We looked for a minimum direct gap of 0.97 eV, within 0.10 eV, among 10 crystals of two elements. One candidate at a time was calculated with RPBE in Quantum ESPRESSO 7.5. Earlier calculations provide the volume per atom for every candidate. These values are given in the following table.

| candidate | volume per atom (Å³) |
|---|---|
| SiGe (zinc blende) | 22.335 |
| ZnSe (wurtzite) | 24.410 |
| GaP (zinc blende) | 21.277 |
| La2O3 (P-3m1) | 17.113 |
| ZnO (zinc blende) | 12.873 |
| AlN (wurtzite) | 10.783 |
| ZnTe (zinc blende) | 30.749 |
| Bi2O3 (P-3m1) | 16.176 |
| CdSe (wurtzite) | 31.142 |
| AlSb (zinc blende) | 30.731 |

In earlier results for crystals of two elements, crystals whose volume per atom is larger mostly have a smaller minimum direct gap. We rely on this trend when selecting candidates.

SiGe was calculated first and gave a minimum direct gap of 1.25 eV. The last result exceeded the target. We therefore moved to a larger volume per atom and calculated ZnSe (24.410 Å³), obtaining 1.22 eV. With the result above the target, we turned to AlSb, whose volume per atom of 30.731 Å³ is larger. It yielded 1.18 eV. Since the value was above the target, we chose a crystal with a larger volume per atom. The choice was CdSe, at 31.142 Å³, which gave 0.59 eV. The value was too low. The next candidate, ZnTe, has a smaller volume per atom of 30.749 Å³, and it gave 1.04 eV. It is therefore the crystal that was looked for. The search required five runs.